## Matching a required mean nearest-neighbour distance of Cs2BrCl (P4/mmm) through the biaxial strain in the (001) plane

This search looked for the biaxial strain in the (001) plane that gave Cs2BrCl (P4/mmm) a mean nearest-neighbour distance of 3.709 Å, within 0.004 Å. The mean nearest-neighbour distance was calculated with PBE+D3(BJ), using VASP 6.6.1. Because runs were possible at 0, +1.2, +2.4 and +3.6 % only, the search was restricted to this set of settings.

I started at 0 %, which gave 3.634 Å. At this point the value was too low. From physics, stretching a crystal usually moves its atoms apart. Following this, +1.2 % was run next and gave 3.658 Å. The last two runs, joined by a straight line, pointed to about +3.8 %. Since the nearest available setting was +3.6 %, the run was made there. It gave 3.710 Å. As this was close enough to 3.709 Å, the search was finished.